The question for SiGe (zinc blende) is at which thickness of a hydrogen-capped film with (110) faces its band gap reaches 1.143 eV, within 0.050 eV. We answer it with r2SCAN calculations in GPAW 26.7.0. We did not relax the structures in this step. That had already been done with PBE. The choice is restricted to the settings we can actually run, which are 4, 9.9, 15.9 and 21.8 Å.

First up is 9.9 Å, giving 1.349 eV. Since the result is too high and a single run gives no direction, we add a run at 21.8 Å, which gives 1.020 eV.

We now have the target bracketed by 9.9 Å and 21.8 Å. Next is 15.9 Å, between them, giving 1.147 eV. Good enough: it is inside the tolerance band around 1.143 eV, so no further runs are needed.

All of the runs mentioned so far are summarised below, in the sequence in which they were made.

```
thickness (Å)  band gap (eV)
9.9                    1.349
21.8                   1.020
15.9                   1.147
```